At which biaxial strain in the (100) plane does the volume per atom of Ga2Ru (Fddd) reach 13.51 Å³, within 0.04 Å³? This is determined here through PBEsol calculations in the unnamed plane-wave code. Results can be obtained at -2, -1, 0, +1 and +2 %. Intermediate or additional settings are not available.

A first calculation is made at 0 %, with the result 13.86 Å³.

At this stage the result is too high. It is known that stretching a crystal usually gives it more volume. The search therefore moves to -2 %, where the value is 13.50 Å³. With this result inside the tolerance, the search stops.